Among 11 crystals that contain silicon, a crystal with a transverse speed of sound of 4.056 km/s, within 0.100 km/s, is sought. The candidates are calculated individually with SevenNet-0 in SevenNet 0.13.0. Known values of mean atomic mass for the candidates are listed in the following table.

| candidate | mean atomic mass (u) |
|---|---|
| TaSi7C8 (R3m) | 29.6 |
| LuScSi2O7 (C2/m) | 35.3 |
| NiPd2PtSi4 (Pm) | 72.4 |
| Si4GeSn2 (R3m) | 60.3 |
| Si7C (P-4m2) | 26.1 |
| Al4SiO8 (C2/m) | 20.3 |
| K2SiSnCO7 (P2_1/m) | 29.1 |
| ZnAg2SiS4 (I-42m) | 54.7 |
| CoMoSi (half-Heusler) | 61.0 |
| La2FeMoSi2 (P-4m2) | 81.0 |
| NbSiC2 (Cm) | 36.3 |

Earlier results for crystals that contain silicon show that those with a higher mean atomic mass mostly have a lower transverse speed of sound. This relation guides the choice of the next candidate.

The first result, for CoMoSi, is 1.851 km/s.

The value lies below the target. Moving to a lower mean atomic mass, the next choice is Si7C (mean atomic mass: 26.1 u), with the result 4.065 km/s.

Since the value is sufficiently close to the target of 4.056 km/s, this is the crystal that was being looked for. The search required two runs.